# Selecting from crystals that contain aluminium by bulk modulus

Among 10 crystals that contain aluminium, we look for a bulk modulus of 55 GPa within 5 GPa, computing each candidate with PBEsol in VASP.

The following table gives the volume per atom of the candidates, as obtained in earlier calculations.

| candidate | volume per atom (Å³) |
|---|---|
| Sc2Al5Rh (I4/mmm) | 16.30 |
| AlGa2BP4 (P-42m) | 17.77 |
| AlTlAsP (Pmn2_1) | 24.70 |
| Y2ScAlN4 (R3m) | 12.01 |
| AlGa2SbP2 (I-4m2) | 22.79 |
| Ti4AlSiN2 (P-6m2) | 12.46 |
| Al3GaSbAs2P (Pm) | 23.64 |
| AlCuRh (Pmmm) | 15.71 |
| Ti2Al5Mo (P4/mmm) | 15.32 |
| GaAlSb2 (Pmc2_1) | 28.95 |

Among crystals that contain aluminium, a larger volume per atom has mostly gone together with a lower bulk modulus in earlier results, and the search makes use of this.

Candidate one is Ti2Al5Mo, which yields 129 GPa.

This is too high, so we take a crystal with a larger volume per atom next: Al3GaSbAs2P, whose volume per atom is 23.64 Å³. It gives 69 GPa.

A linear estimate from the last two results places the target near a volume per atom of 25.58 Å³. We take AlTlAsP, the closest remaining candidate at 24.70 Å³, and obtain 63 GPa.

Since the result is too high, we go to a larger volume per atom: GaAlSb2, at 28.95 Å³, gives 53 GPa.

This crystal matches the target of 55 GPa, and the search stops after four runs.